The target is a density of states near the Fermi level of 0.861 states/eV per atom for RuSn2 (I4/mcm), with a tolerance of 0.010 states/eV per atom. Runs with PBEsol in GPAW are made at different values of the thickness of a film with (101) faces until it is met. Calculations are available only at 4.2, 6.4, 8.5 and 10.6 Å.

The search begins at 6.4 Å, which yields 0.689 states/eV per atom. Since the value is too low and one run gives no trend, a further run follows at 8.5 Å. It gives 0.678 states/eV per atom. The direction of the last step was wrong. The search turns to 4.2 Å, which yields 0.865 states/eV per atom. With this value the target is reached within the tolerance. The search is complete.